Which of 11 crystals of three elements has a minimum direct gap of 2.04 eV, within 0.10 eV? We calculate the minimum direct gap with PBE in GPAW 26.7.0, one candidate at a time.

From earlier calculations we already know the formation energy of every candidate. Here they are:

| candidate | formation energy (eV/atom) |
|---|---|
| Mg2ZnS3 (P-3m1) | −1.1250 |
| Hf2SnO6 (Immm) | −2.7008 |
| MgHgS2 (R3m) | −0.8012 |
| Ge5Se2S3 (Imm2) | −0.2268 |
| BaAg2Se2 (I4/mmm) | −0.8595 |
| Pb2SeS (Pmmn) | −0.5475 |
| CaPbO2 (Pmma) | −1.8888 |
| BaNa2S2 (P-3m1) | −1.4918 |
| CaZnF4 (I4_1/a) | −3.0939 |
| Ta3NbO10 (Amm2) | −2.7359 |
| HgPbTe2 (P3m1) | −0.1913 |

Earlier results tell us something useful here: among crystals of three elements, the minimum direct gap is mostly smaller when the formation energy is higher. The choice of candidates follows this trend.

Our first run is for MgHgS2, which gives 0.80 eV. That is too low, so the next candidate should have a lower formation energy: CaPbO2, with −1.8888 eV/atom. It gives 1.51 eV. A straight line through the last two results puts the target at a formation energy of about −2.7007 eV/atom. Of the remaining candidates, Hf2SnO6 (−2.7008 eV/atom) comes nearest, and it gives 1.99 eV. We are within the tolerance now, so the search stops here with this crystal after three runs.